# Which of the crystals that contain potassium has the wanted mean nearest-neighbour distance

Here we look for a crystal among 10 crystals that contain potassium with a mean nearest-neighbour distance of 1.971 Å, within 0.040 Å, calculating the mean nearest-neighbour distance with r2SCAN in the unnamed code candidate by candidate.

Below is the mean atomic mass of each candidate, known beforehand.

| candidate | mean atomic mass (u) |
|---|---|
| K4CdAs2 (R-3m) | 59.8 |
| K2Ge2Pb2O7 (P-3) | 57.7 |
| RbK2Mn2F7 (I4/mmm) | 33.9 |
| K2ScBO4 (F-43m) | 24.7 |
| CsKOs4O12 (I-4m2) | 62.5 |
| KMnAgCl6 (P312) | 46.1 |
| CsKTl2O2 (P-1) | 102.1 |
| KLaTiO4 (P4/nmm) | 41.4 |
| KTi2BiO6 (I-42m) | 44.0 |
| RbKSr6 (P-6m2) | 81.3 |

Among crystals that contain potassium, a higher mean atomic mass has mostly gone with a larger mean nearest-neighbour distance in earlier results. That is a useful guide for picking the next candidate. Starting with KMnAgCl6, the calculation gives 2.433 Å. That is too high, so the next candidate has a lower mean atomic mass: K2ScBO4, with 24.7 u. It gives 1.976 Å. This is the crystal that was being looked for, so the search ends here.